**Screening crystals of space group Pa-3 for a target band gap**

To find which of 10 crystals of space group Pa-3 has a band gap of 2.33 eV within 0.09 eV, I calculated the band gap for one candidate at a time with PBEsol in GPAW. For each candidate the mean atomic mass is already available:

```
candidate  mean atomic mass (u)
RuSe2                        86
PtSb2                       146
MgSe2                        61
ZnSe2                        74
GeS2                         46
CdO2                         48
MgO2                         19
PdTe2                       121
MgS2                         29
CoSe2                        72
```

Among crystals of space group Pa-3, a higher mean atomic mass has mostly gone together with a smaller band gap in earlier results, and we can use that to pick candidates. I started with PdTe2, which gives 0.00 eV. Too low. A lower mean atomic mass should help, so GeS2 is next, with a mean atomic mass of 46 u, and it gives 0.00 eV. The result is below the target, so I moved to a crystal with a lower mean atomic mass, namely MgO2 (19 u). That gives 3.96 eV. A straight line through the last two results puts the target at a mean atomic mass of about 30 u. Of the remaining candidates, MgS2 comes nearest (29 u), and it gives 2.30 eV. So this crystal is the one, found after four runs.